Target for this search: a minimum direct gap of 1.953 eV, within 0.100 eV, among 11 crystals that contain gallium. The candidates are calculated one by one with AM05 in SIESTA. The crystal structures were relaxed beforehand with r2SCAN.

As a guide, the mean atomic mass of each candidate is tabulated below.

| candidate | structure | mean atomic mass (u) |
|---|---|---|
| Ga2In4As3P3 | Cm | 76.37 |
| Sc3ZnGaCdO8 | R3m | 36.46 |
| Sc2GaInO6 | R3 | 37.04 |
| Al4GaAsP4 | R3m | 37.65 |
| MgZn2GaInO6 | Pm | 39.60 |
| Ga5InN6 | R3 | 45.62 |
| Ga5BN6 | R3 | 36.96 |
| LiGaSiO4 | C2/m | 24.11 |
| GaAlSb2 | Pmc2_1 | 85.06 |
| AlGaIn3P5 | Imm2 | 59.60 |
| Mg2GaIn3O8 | R-3m | 42.20 |

For crystals that contain gallium, previous results indicate that the minimum direct gap is mostly smaller when the mean atomic mass is higher. This is used to order the candidates.

The search began with AlGaIn3P5. Its minimum direct gap came out as 1.241 eV.

The value lies below the target. The next calculation was for Ga5InN6, which has a lower mean atomic mass (45.62 u), and the result was 1.463 eV.

Too low. Following the rule of thumb, Ga5BN6 was chosen next for its lower mean atomic mass of 36.96 u, and it gave 2.453 eV.

A linear estimate from the last two results placed the target at a mean atomic mass of about 41.33 u. The nearest candidate left was Mg2GaIn3O8 (42.20 u), which gave 2.006 eV.

This identifies the crystal in question, and no further candidates were examined.